Exercise: screening crystals that contain silicon for a target longitudinal speed of sound

Our target is a longitudinal speed of sound of 5.1 km/s, with a tolerance of 0.1 km/s. The candidates are 14 crystals that contain silicon. We compute their longitudinal speeds of sound one by one with PET-OMAD-S in UPET.

Earlier calculations provide one number per candidate, the volume per atom. The table shows them.

| candidate | structure | volume per atom (Å³) |
|---|---|---|
| Hf2SiGe | Pmmm | 17.7 |
| Hf3SiO8 | Immm | 11.2 |
| NbW3Si8 | P2/m | 13.6 |
| Ti3NbSi8 | Pmm2 | 14.1 |
| TiPdSi | Pnma | 14.5 |
| SiGe5 | I-4m2 | 22.2 |
| SiGeSe2S2 | C2 | 24.3 |
| HfTa2Si6 | C222 | 14.8 |
| VWSi4 | Cmmm | 13.0 |
| ZrTiSiGe | Pmmm | 16.5 |
| W3SiO8 | Immm | 10.1 |
| Si5Ge | C2/m | 20.4 |
| ZrSi5C6 | R3 | 11.2 |
| HfWSi2 | P4/mmm | 15.6 |

For crystals that contain silicon, earlier results link the volume per atom to the longitudinal speed of sound. A larger volume per atom mostly comes with a lower longitudinal speed of sound. The search follows this trend.

A first calculation for Ti3NbSi8 yields a longitudinal speed of sound of 7.7 km/s. Too high. Next comes Si5Ge, with a larger volume per atom of 20.4 Å³. It yields 7.2 km/s. That value is too high. A larger volume per atom should help, so we try SiGeSe2S2 (24.3 Å³). The result is 3.2 km/s. We draw a straight line through the last two results. It reaches the target near a volume per atom of 22.4 Å³. The closest candidate left is SiGe5 (22.2 Å³), which gives 5.1 km/s. The result agrees with the target 5.1 km/s within the tolerance. The search ends with this crystal after four runs.